## Searching crystals of space group P-42m that contain nitrogen for a wanted elastic constant C33

Among 13 crystals of space group P-42m that contain nitrogen, which one has an elastic constant C33 close to 416.4 GPa? We accept anything within 7.0 GPa. Each run is a PET-OMAD-S calculation in UPET.

Earlier calculations already give the mean nearest-neighbour distance for each candidate. The table shows them.

```
candidate	mean nearest-neighbour distance (Å)
Al6GaBN8	1.8101
Al4SbAsN2	2.0979
Ga4AsPN2	2.1147
B4AsPN2	1.7526
Y6AlInN8	2.1515
AlGaIn2N4	1.9813
Al2GaSbN4	1.9794
Al4AsPN2	2.0745
YAl2GaN4	1.9712
Sc6AlInN8	2.0435
Al2GaInN4	1.9461
In4AsPN2	2.3093
ScAl2GaN4	1.9377
```

Among crystals of space group P-42m that contain nitrogen, earlier results link the two properties. A larger mean nearest-neighbour distance mostly comes with a lower elastic constant C33. That guides the next choice.

We start with Sc6AlInN8. The result is 181.8 GPa.

Below target. We go to B4AsPN2, with its smaller mean nearest-neighbour distance of 1.7526 Å, and get 418.6 GPa.

That does it. B4AsPN2 gives 418.6 GPa, which counts as 416.4 GPa. We needed two runs.